**Picking from crystals of the CsCl type by volume per atom**

The aim is a crystal with a volume per atom of 26.1 Å³, within 0.9 Å³, chosen from 13 crystals of the CsCl type. Candidates are calculated one by one with r2SCAN in the unnamed code. I already know the mean atomic mass of all candidates. Here it is:

| candidate | mean atomic mass (u) |
|---|---|
| TlI | 166 |
| MnS | 43 |
| CrN | 33 |
| YCu | 76 |
| NaCl | 29 |
| CsCl | 84 |
| RbCl | 60 |
| TiCo | 53 |
| CdTe | 120 |
| KCl | 37 |
| AlFe | 41 |
| LiCl | 21 |
| WSe | 131 |

Within crystals of the CsCl type, earlier results point to a trend: the mean atomic mass and the volume per atom mostly increase together. I choose the next candidate with this in mind.

1. I start with TlI, whose volume per atom comes out at 38.2 Å³.
2. The result is too high. The next candidate should have a lower mean atomic mass, so I take CdTe, with 120 u, and obtain 26.6 Å³.

CdTe meets the target of 26.1 Å³ with 26.6 Å³, after two runs.